Screening crystals that contain hydrogen for a target Debye temperature

The search covers 13 crystals that contain hydrogen. The target is a Debye temperature of 267 K with a tolerance of 20 K, and each candidate is calculated singly with PET-OMat-S in UPET.

The candidates and their known mean atomic masses are listed below.

| candidate | structure | mean atomic mass (u) |
|---|---|---|
| LiAu2H6 | P321 | 45 |
| BaYSiH | P-6m2 | 64 |
| Na5Sb5P6H2 | Cm | 51 |
| SrPH | R3m | 40 |
| ScH2 | fluorite | 16 |
| CaPbH4 | Pmn2_1 | 42 |
| CsKNaAlH6 | F-43m | 23 |
| Sr2PH | P3m1 | 52 |
| MgH2 | rutile | 9 |
| SrLiTiH6 | F-43m | 16 |
| Co3NiH4 | Pm-3m | 30 |
| Li2PdH4 | I4/mmm | 18 |
| KH | rock salt | 20 |

Among crystals that contain hydrogen, a higher mean atomic mass mostly goes with a smaller value of the Debye temperature, according to earlier results. The search uses this relation.

The search starts with Li2PdH4, which gives 362 K. Since the result is too high, a candidate with a higher mean atomic mass is chosen. Co3NiH4 has a mean atomic mass of 30 u and gives 568 K. For Co3NiH4, the value moved the wrong way. The mean atomic mass alone does not determine the result. Further candidates are examined. Since the result is too high, a candidate with a higher mean atomic mass is chosen. BaYSiH has a mean atomic mass of 64 u and gives 242 K. This result is too low. A crystal with a lower mean atomic mass is taken next. This is Sr2PH, with a mean atomic mass of 52 u, and it gives 212 K. With Sr2PH, the value moved away from the target instead of toward it. The mean atomic mass does not account for everything. The search is continued. Since the result is too low, a candidate with a lower mean atomic mass is chosen. LiAu2H6 has a mean atomic mass of 45 u and gives 281 K. This crystal meets the target of 267 K within the tolerance. Five runs were needed in total.